Entropy at 298 K of Al2Cu (I4/mcm) as a function of pressure

At which pressure does the entropy at 298 K of Al2Cu (I4/mcm) reach 28.51 J/(K·mol of atoms), within 0.10 J/(K·mol of atoms)? PET-OMAD-S calculations in UPET 0.3.1 answer this. Calculations are available only at 0, 1.5, 3 and 6 GPa.

Starting at 0 GPa, the run gives 29.24 J/(K·mol of atoms). A value above the target at the end of the range leaves only one direction open. The run with 3 GPa comes next and gives 27.95 J/(K·mol of atoms).

Drawing a straight line through the last two runs puts the target near 1.7 GPa. The closest available setting is 1.5 GPa, which gives 28.57 J/(K·mol of atoms). With 28.57 J/(K·mol of atoms) at 1.5 GPa, the result is within tolerance, and the search ends after three runs.

All runs described above are listed below in the order in which they were made.

```
pressure (GPa),entropy at 298 K (J/(K·mol of atoms))
0,29.24
3,27.95
1.5,28.57
```